Adjustment of biaxial strain in the (001) plane toward a set band gap for MgZn2CdSe4 (Pm)

The aim was to find the biaxial strain in the (001) plane at which the band gap of MgZn2CdSe4 (Pm) reached 1.101 eV, within 0.002 eV. Calculations with PBE in GPAW 26.7.0 were used. Runs were possible only at -0.8, 0, +0.8 and +1.6 %.

A first calculation at +1.6 % returned 1.027 eV.

An initial value below the target, obtained at the limit of the range, left settings on only one side to try. Next was +0.8 %: 1.091 eV.

The direction was right, the step too small. The next run, at 0 %, gave 1.102 eV.

The tolerance was met at this point, and the search for 1.101 eV was complete.

By interpolation, the exact target of 1.101 eV lay at about +0.073 %.